The target is a mean nearest-neighbour distance of 1.77 Å, within 0.03 Å, among 11 crystals that contain silicon. Each candidate is calculated separately with PET-OMat-S+D3(BJ) in UPET 0.3.1.

The mean atomic mass of each candidate is already known:

```
candidate,mean atomic mass (u)
Cu2HgSiTe4 (Ama2),108
SiGe2SnO8 (Pm),35
SiGe3 (P3m1),61
SiGeSnN4 (Cm),39
TiSi8SnC10 (R3m),26
SiSe2 (P3_121),62
CoIrSi2 (P2_1),77
Mg2SiSnN4 (Ama2),31
SiO2 (I4_1/amd),20
SiO2 (I-4m2),20
CdSiN2 (R3m),42
```

In earlier results for crystals that contain silicon, mean atomic mass and mean nearest-neighbour distance mostly rise together, a higher mean atomic mass coming with a larger mean nearest-neighbour distance. The next candidate is chosen accordingly.

1. Calculated first, SiGe2SnO8 gives 1.87 Å.
2. This is more than the target, which points toward a lower mean atomic mass. TiSi8SnC10, with 26 u, gives 1.90 Å.
3. TiSi8SnC10 does not follow the rule of thumb: its result is further from the target. Other factors besides the mean atomic mass play a part, and the search continues. As the result exceeds the target, the next candidate has a lower mean atomic mass. SiO2 (I4_1/amd) (20 u) yields 1.77 Å.

Being close enough to 1.77 Å, this crystal ends the search.